# Finding the biaxial strain in the (010) plane that gives MnFe3 (Pmm2) a desired Fermi velocity

The question here is at which biaxial strain in the (010) plane the Fermi velocity of MnFe3 (Pmm2) reaches 2.87 ×10⁵ m/s, within 0.01 ×10⁵ m/s. Calculations with PBE in GPAW are used to answer it. Calculations are available only at the following settings: -1.6, -0.8, 0, +0.8 and +1.6 %.

The search opens with a run at -1.6 %, which gives 2.98 ×10⁵ m/s.

Starting at the limit of the range, the first run gave too high a value. The remaining settings all lie on one side of it. Of these, -0.8 % comes next. Its run gives 2.95 ×10⁵ m/s.

Following a straight line through the previous two results leads to about +1.33 %, so the next run is at +1.6 %. It gives 2.84 ×10⁵ m/s.

A linear estimate from the last two points puts the target near +0.95 %, so we run at +0.8 %, the closest setting, and obtain 2.87 ×10⁵ m/s.

Since this agrees with 2.87 ×10⁵ m/s within the tolerance, the search is complete after four runs.